**Finding the share of Ta replaced by Nb that gives LiTaO3 (R3c) the wanted lattice parameter a**

We want to find the share of Ta replaced by Nb that brings the lattice parameter a of LiTaO3 (R3c) to 5.141 Å, within 0.001 Å. The lattice parameter a is calculated with PBEsol, using VASP. Only the settings 0, 25, 50, 75 and 100 % can be used for the calculations.

At 50 %, the first calculation gives 5.138 Å. The value is too low, and a single run does not indicate the direction. A second run at 100 % therefore follows, and it gives 5.133 Å. A linear estimate from the last two runs puts the target at about 20 %. We run the nearest available setting, 25 %, and get 5.141 Å. That is within the accepted range of the target, so the search finishes here.